For TiO2 (I4_1/amd), the biaxial strain in the (110) plane is varied until the calculated density equals 3.735 g/cm³ within 0.008 g/cm³. All runs use Buckingham in LAMMPS. Calculations are available only at the settings 0, +1.5, +3 and +4.5 %.

The search begins at 0 %, where the result is 3.900 g/cm³. The value so far is too high. Since stretching a crystal usually lowers its density, the next run used +3 %, which gave 3.790 g/cm³. A straight line fitted to the previous two runs crosses the target at about +4.5 %. The next calculation uses the closest available setting, +4.5 %, and yields 3.740 g/cm³. This meets the target of 3.735 g/cm³ within the tolerance, and the search concludes after three runs.